Which of the crystals of space group R32 that contain sulfur has the lattice parameter a we want

The question is which of 8 crystals of space group R32 that contain sulfur has a lattice parameter a of 6.39 Å, within 0.03 Å. I calculated the lattice parameter a for one candidate at a time, with PET-MAD-S 1.6 in UPET 0.3.1. Below is the mean atomic mass of each candidate, known before the search.

```
candidate	mean atomic mass (u)
In4Se3S3	79
AlInS3	48
GaInS3	56
Ni3S2	48
Zr2CdHgS6	69
Zr3TeS2	78
Zr3Te2S	93
Na2Nb3S6	47
```

I went by a trend seen in earlier results for crystals of space group R32 that contain sulfur. Those with a higher mean atomic mass mostly have a larger lattice parameter a.

1. Zr2CdHgS6 came first. Its lattice parameter a is 6.65 Å.
2. The result is above the target. I moved to a crystal with a lower mean atomic mass, GaInS3 with 56 u. It comes out at 6.39 Å.

So this is the crystal that meets 6.39 Å.